Ti (fcc): setting the volume per atom by pressure

The goal is the pressure at which Ti (fcc) has a volume per atom of 15.80 Å³, to within 0.08 Å³. Runs use SevenNet-l3i5 in SevenNet. Runs are restricted to 0, 4, 8 and 12 GPa, and no other settings can be requested.

Starting at 0 GPa, the result is 17.33 Å³. So far the result is too high. It is known that pressure lowers the volume per atom, so 4 GPa is the next setting to try. It gives 16.74 Å³. The last two runs, joined by a straight line, point to about 10.4 GPa. The closest setting we can use is 12 GPa, giving 15.77 Å³. The result lies within the tolerance, and the search ends after three runs.